One candidate at a time, PBEsol runs in VASP look for a crystal among 15 crystals of space group F-43m with a formation energy of −2.308 eV/atom, within 0.090 eV/atom.

From earlier calculations, the candidates have the following mean nearest-neighbour distances:

| candidate | mean nearest-neighbour distance (Å) |
|---|---|
| NbCo4W | 2.458 |
| CsKAgBiI6 | 3.186 |
| Cr4FeNiS8 | 2.205 |
| Al4FeHgO8 | 1.949 |
| MgAl4CuO8 | 1.920 |
| SiGeO4 | 1.628 |
| Ni2CuSn | 2.559 |
| Li2CdAg | 2.799 |
| ZrTaV4 | 2.674 |
| Ta4FeS8 | 2.354 |
| ZnGa4CdO8 | 2.005 |
| ZnCoRuGe | 2.522 |
| MgZrGaRu | 2.784 |
| LuInCuAu | 2.880 |
| InNi2Cu | 2.556 |

Earlier results for crystals of space group F-43m show that a larger mean nearest-neighbour distance mostly goes with a higher formation energy, which guides the choice.

ZnCoRuGe comes first. Its formation energy is −0.180 eV/atom.

The result is too high. Next comes SiGeO4, whose mean nearest-neighbour distance is smaller (1.628 Å). It gives −2.221 eV/atom.

This crystal fits the target, so the search stops here.